Question: which of the 14 crystals of space group P4/mmm reaches an effective electron mass of 0.42 mₑ, within 0.02 mₑ? It is answered by calculating one candidate at a time with PBE in VASP 6.6.1.

From earlier calculations, the candidates have the band gaps shown in the table.

| candidate | band gap (eV) |
|---|---|
| Cs2SnPbI6 | 0.87 |
| Ti2SnPb3O9 | 1.78 |
| Cs2CdPbBr5Cl | 1.45 |
| CsGeIBr2 | 0.61 |
| Ba2Hf3PbO9 | 3.38 |
| KYSn2O6 | 1.19 |
| K3Nb2SbO9 | 0.80 |
| Sr3HfTi2O9 | 1.75 |
| BaSn3Pb2O9 | 0.79 |
| CsRbPb2Br6 | 1.78 |
| LaAl2BiO6 | 2.89 |
| Na2NbSbO6 | 0.79 |
| BaCaHf2O6 | 3.60 |
| LaHf2AgO6 | 1.61 |

Since earlier results for crystals of space group P4/mmm mostly pair a larger band gap with a larger effective electron mass, this trend directs the search.

Candidate one, Sr3HfTi2O9, has an effective electron mass of 0.65 mₑ. The result lies above the target, so BaSn3Pb2O9, whose band gap is smaller at 0.79 eV, is tried. It gives 0.20 mₑ. Drawing a straight line through the last two results gives a band gap of about 1.26 eV for the target. Next, then, is KYSn2O6 (1.19 eV), with 0.20 mₑ. Since the value is too low, the search moves to a larger band gap. The choice is LaHf2AgO6 (1.61 eV), which gives 0.43 mₑ. Here the crystal meets the target of 0.42 mₑ, and no further candidates need checking.